**Selecting among crystals that contain tin by band gap**

Among 11 crystals that contain tin, one is sought whose band gap is 3.192 eV, within 0.100 eV. Each candidate is calculated in turn, using PBE in CP2K.

For each candidate, the mean nearest-neighbour distance is already known from earlier calculations. The following table gives these values.

| candidate | mean nearest-neighbour distance (Å) |
|---|---|
| Si6Ge5Sn (P31m) | 2.4447 |
| Al5Sn2 (I4/mmm) | 2.9413 |
| LiTlSnAs2 (P-4m2) | 2.8176 |
| IrSn2 (fluorite) | 2.8051 |
| SnPb (zinc blende) | 2.9795 |
| Ca2TiSnO6 (R3m) | 2.0663 |
| SiSn3O8 (R-3) | 1.9299 |
| Ba3GeSnB6O16 (P1) | 1.6240 |
| Si3Sn2Pb2C3 (R3m) | 2.2970 |
| Zn3Sn5SeS7 (P3m1) | 2.5458 |
| Si6GeSn (P-42m) | 2.4233 |

For crystals that contain tin, a larger mean nearest-neighbour distance mostly goes with a smaller band gap. The search uses this as a guide.

The search begins with Si6Ge5Sn, which gives 0.241 eV. The result is too low. The next candidate is Ba3GeSnB6O16, with a smaller mean nearest-neighbour distance of 1.6240 Å. It gives 3.234 eV. This is the crystal that was looked for. The search ends here.